### A search of crystals that contain hafnium for a given minimum direct gap

Out of 15 crystals that contain hafnium, I looked for one with a minimum direct gap of 7.375 eV, within 0.200 eV. Each candidate was calculated in turn using HSE06@PBE in GPAW. The crystal structures had already been relaxed with PBEsol before these calculations were done.

The table below gives the mean atomic mass of every candidate, which was known beforehand.

| candidate | mean atomic mass (u) |
|---|---|
| ZrHf3S8 (Amm2) | 73.60 |
| SrCaZrHfO6 (F-43m) | 49.34 |
| HfSnO4 (I4_1/a) | 60.20 |
| Li8HfO6 (R-3) | 22.00 |
| Sr2HfSnO6 (Fm-3m) | 56.84 |
| ZrHf3O8 (P-42m) | 62.89 |
| ZrHfO4 (Pban) | 55.62 |
| ZrHf2Si2GeN8 (C2) | 49.22 |
| Zr3HfSe8 (P-43m) | 90.33 |
| ZrHfS4 (I4_1/a) | 66.33 |
| Zr2HfGeO8 (I-4) | 46.80 |
| CaHf2SnO6 (P4/mmm) | 61.18 |
| HfGePbO6 (P2) | 61.59 |
| LiHf2GaO6 (Pmm2) | 52.96 |
| HfSiO4 (Pmn2_1) | 45.10 |

The choice of candidates was guided by earlier results for crystals that contain hafnium, in which a higher mean atomic mass is mostly accompanied by a smaller minimum direct gap.

The first candidate is Sr2HfSnO6, and its minimum direct gap comes out as 5.854 eV. The result falls short of the target, so HfSiO4 was chosen for its lower mean atomic mass (45.10 u). It gives 4.880 eV. The result for HfSiO4 moved away from the target, against the rule of thumb, so the mean atomic mass is clearly not all that matters. The search continues below. Since the result is too low, I moved to Li8HfO6, whose mean atomic mass is lower at 22.00 u, and this gives 7.433 eV. This lies close enough to the target of 7.375 eV, so the search ended with this crystal after three runs.